## Screening crystals of space group R-3 for a given transverse speed of sound

Which of 12 crystals of space group R-3 has a transverse speed of sound of 2.50 km/s, within 0.09 km/s? To answer this, I calculated the transverse speed of sound of one candidate after another with PBEsol in VASP 6.6.1.

I used the already known mean atomic masses of the candidates, collected in the following table.

```
candidate	mean atomic mass (u)
Mg6WSO12	28
La2SnPbO6	70
SrSnB2O6	32
Ca2ScBiO6	43
MgCdC2O6	26
ZrSn3O8	48
AlInF6	32
MgGeO3	29
AlGaIn2O6	42
ZnPdF6	36
AlInB2O6	26
KTaO3	54
```

Among crystals of space group R-3, a higher mean atomic mass has mostly gone with a lower transverse speed of sound in earlier results, and I chose candidates accordingly. For the first candidate, AlInB2O6, the calculation gives 4.61 km/s. The value is above the target. Moving to a higher mean atomic mass, I calculated KTaO3, whose mean atomic mass is 54 u, and found 2.44 km/s. That is within the tolerance of the target, and I stopped the search at this crystal.